The goal here is to find the share of S replaced by Se at which Sb2S3 (single layer) has an effective hole mass of 0.758 mₑ, within 0.060 mₑ. We answer this with r2SCAN+D4, using VASP. The structures used here come from an earlier relaxation with PBEsol, not with the method of the present calculations. Calculations are available at 0, 33.3, 83.3 and 100 % and at no other settings.

As a starting point, we take 0 %. The result is 1.824 mₑ.

The first run was made at an extreme setting, and the result was above the target. This leaves settings on one side only. We therefore try 83.3 % next and obtain 0.561 mₑ.

Since the results at 0 % and 83.3 % lie on either side of the target, we try 33.3 %, which lies between them. This gives 0.717 mₑ.

With this result close enough to 0.758 mₑ, the search ends after three runs.

For exactly 0.758 mₑ, interpolation between the runs gives a setting of about 32.1 %.

All runs described so far are summarised below, in the order in which they were performed.

```json
[
  {"share replaced (%)": 0, "hole mass (mₑ)": 1.824},
  {"share replaced (%)": 83.3, "hole mass (mₑ)": 0.561},
  {"share replaced (%)": 33.3, "hole mass (mₑ)": 0.717}
]
```